The task: find one of 13 crystals that contain copper whose density is 9.717 g/cm³, within 0.300 g/cm³. We calculate candidates one by one with PBE in VASP.

The mean atomic mass needs no new calculation. The table shows it for each candidate.

```
candidate      structure  mean atomic mass (u)
CoCuPt      half-Heusler                   106
NaLiCu2O4            P-1                    28
Zn2CdCu2O5           R3m                    45
InCuSe2           Pmn2_1                    84
Li7Cu2N3            R-3m                    18
CuAgSn2            P-6m2                   102
FeCu2GeS4          I-42m                    48
CuAuSn2             Pmma                   124
CoCu5Ag2            P3m1                    74
Rb3CuO2             R-3c                    59
Cu8SbAs3            Amm2                    71
CdCuSb      half-Heusler                    99
Na3CuBr4           P-43m                    57
```

Among crystals that contain copper, a higher mean atomic mass mostly goes with a higher density, as earlier results show. This guides our next pick.

Candidate one is Cu8SbAs3. The calculation gives 7.866 g/cm³.

This is too low. So we pick a crystal with a higher mean atomic mass: CdCuSb, with 99 u. It gives 7.586 g/cm³.

CdCuSb breaks the rule of thumb. Its result moves away from the target. The mean atomic mass alone does not decide. We continue. We need a higher value, so we move to a higher mean atomic mass. CuAuSn2 has 124 u and gives 9.527 g/cm³.

This is within the tolerance of the target, and the search stops after three runs.